The task is to find, among 12 crystals of three elements, a crystal with a shear modulus of 89.3 GPa, within 4.0 GPa. The shear modulus is computed for one candidate after another, using PBEsol in VASP 6.6.1. We already know the mean nearest-neighbour distance for every candidate from earlier calculations. They are collected in the following table.

```
candidate,mean nearest-neighbour distance (Å)
BaGeO3 (cubic perovskite),2.125
Y2MgS4 (spinel),2.547
AlNiCu2 (P2/m),2.480
CrMo3N4 (P-6m2),2.097
Ga3InAs4 (P-4m2),2.481
Mg3Se2S (Cmc2_1),2.488
Mg6SeS5 (P-62m),2.581
MgAl2O4 (Imma),1.847
NaHgSb (P6_3/mmc),3.004
SrMgSe2 (R-3m),2.857
SrZn2N2 (P-3m1),2.220
YAlRh3 (cubic perovskite),2.410
```

Among crystals of three elements, a larger mean nearest-neighbour distance mostly goes with a lower shear modulus. This is known from earlier results. It helps us choose the next candidate.

The search begins with NaHgSb, which gives 13.1 GPa. We are below the target. We therefore move to a smaller mean nearest-neighbour distance. The candidate Y2MgS4 has 2.547 Å and gives 23.4 GPa. The result falls short of the target. The next candidate should have a smaller mean nearest-neighbour distance. We take BaGeO3, whose mean nearest-neighbour distance is 2.125 Å, and obtain 117.4 GPa. A linear estimate from the last two results suggests a mean nearest-neighbour distance of about 2.251 Å. Among those left, SrZn2N2 is nearest, at 2.220 Å. Its result is 82.7 GPa. Step one is to fix the range. By the search rule and the results so far, the mean nearest-neighbour distance of the wanted crystal lies between 2.125 Å and 2.220 Å. Step two is to compare the untried candidates with this range. No candidate falls within it. The closest result stays with SrZn2N2, at 82.7 GPa.